Which of 9 crystals that contain oxygen has a band gap of 3.69 eV, within 0.20 eV? We answer this one candidate at a time. Each calculation uses LDA in CP2K 2026.2. The crystal structures were relaxed beforehand with PBEsol. Below, each candidate appears with its known mean atomic mass.

```
candidate,structure,mean atomic mass (u)
CaCdC2O6,R-3,27
Zn3Cd2O5,R3m,50
Mg2ZnO3,I4/mmm,27
AlAsO4,P3_121,28
La2BiO2,I4/mmm,104
Na3MnPCO7,P2_1/m,21
Y2Mn2O7,Fd-3m,36
CaH12I2O6,P321,19
Al2SiGeO7,Cm,24
```

Earlier results for crystals that contain oxygen show a pattern. Those with a higher mean atomic mass mostly have a smaller band gap. This guides the choice.

First candidate: Zn3Cd2O5, with a band gap of 0.00 eV.

The result lies below the target. So we move to a lower mean atomic mass. CaH12I2O6, with 19 u, gives 3.83 eV.

This crystal is the one we were looking for. The search ends.